Among 10 crystals that contain chlorine, we look for one with a mean nearest-neighbour distance of 2.32 Å, to within 0.03 Å. Candidates are calculated one after another with rVV10 in Quantum ESPRESSO 7.5. The mean atomic mass is already known for each candidate and is listed below.

| candidate | structure | mean atomic mass (u) |
|---|---|---|
| MgZnCl4 | P2/m | 38.6 |
| ZrNCl | Pmmn | 46.9 |
| Hg3Bi2S2Cl8 | C2/m | 91.2 |
| CdCl2 | R-3m | 61.1 |
| YBi2ClO4 | P4/mmm | 75.8 |
| HfCl4 | P2/c | 64.1 |
| In2ICl | Amm2 | 98.0 |
| SnCl4 | P2/c | 52.1 |
| BeCl2 | Ibam | 26.6 |
| PbCl2 | P6_3mc | 92.7 |

Within crystals that contain chlorine, earlier results show that candidates with a higher mean atomic mass mostly have a larger mean nearest-neighbour distance. The next candidate is chosen accordingly.

1. We start with HfCl4. The result is 2.40 Å.
2. To lower the result, SnCl4 is taken next, with a lower mean atomic mass of 52.1 u. It gives 2.44 Å.
3. The result for SnCl4 moved away from the target, against the rule of thumb. The mean atomic mass is therefore not all that counts. The search continues. To lower the result, ZrNCl is taken next, with a lower mean atomic mass of 46.9 u. It gives 2.32 Å.

The tolerance is met, and the search ends with this crystal.